## Search among crystals of two elements for a target maximum zone-centre phonon frequency without LO shift

Starting from 14 crystals of two elements, candidates were calculated one by one with r2SCAN in the unnamed plane-wave code to find one with a maximum zone-centre phonon frequency without LO shift of 396.62 cm⁻¹, within 10.00 cm⁻¹.

Values of the mean nearest-neighbour distance were available from earlier calculations for all candidates. They are collected in the table below.

```
candidate            mean nearest-neighbour distance (Å)
Cr2Tl (I4/mmm)                                     2.552
AgI (zinc blende)                                  2.848
VRh3 (Cu3Au type)                                  2.668
TaW3 (P4_2/mmc)                                    2.623
BiSb (R3m)                                         2.999
SiGe5 (Imm2)                                       2.420
AlRh (WC type)                                     2.541
CeO2 (I4_1/amd)                                    2.232
RbBr (rock salt)                                   3.463
Sr2N (R-3m)                                        2.600
BeCu2 (cubic Laves)                                2.455
Ge5Sn7 (P3m1)                                      2.641
Ge5Sn (Imm2)                                       2.486
ZnAg (P4/mmm)                                      2.720
```

In earlier results for crystals of two elements, those with a larger mean nearest-neighbour distance mostly had a lower maximum zone-centre phonon frequency without LO shift, and this trend guided the search.

The search started from Cr2Tl, which gave 341.92 cm⁻¹. Being too low, this pointed to a crystal with a smaller mean nearest-neighbour distance. The choice was SiGe5, with 2.420 Å, and it gave 394.77 cm⁻¹. The value was within the tolerance, so this crystal was taken as the result of the search.